**Selecting from films with (0001) faces on the basis of ionisation energy**

Which of 8 films with (0001) faces has an ionisation energy of 8.265 eV, within 0.200 eV? The ionisation energy is calculated with revTPSS in VASP for one candidate at a time. Structural relaxation preceded these calculations and was done with PBEsol. Values of the band gap for all candidates are available from earlier calculations and appear below.

```
candidate         crystal structure                    film  band gap (eV)
Na3Sb(0001)                P6_3/mmc                  14.2 Å          0.744
SiO2(0001)                   P3_121                   9.1 Å          3.958
GeO2(0001)                   P3_121                   7.6 Å          3.037
MgSnO3(0001)                    R-3                  18.8 Å          2.995
SrCd2As2(0001)                P-3m1                  22.0 Å          0.398
Si3N4(0001)                       –   7 Å, N at the surface          2.070
Si5Se2O8(0001)                    –  9 Å, Se at the surface          2.681
Si15Sb2N18(0001)                  –  7 Å, Sb at the surface          1.611
```

Among films with (0001) faces, a larger band gap has mostly gone with a higher ionisation energy in earlier results, and this guides the search.

The first candidate is Si5Se2O8(0001), and its ionisation energy comes out as 6.593 eV. The value falls short, so the choice falls on a larger band gap: SiO2(0001) (3.958 eV) yields 8.404 eV. Since this is within the tolerance of the target value, this crystal is the one that was looked for, found after two runs.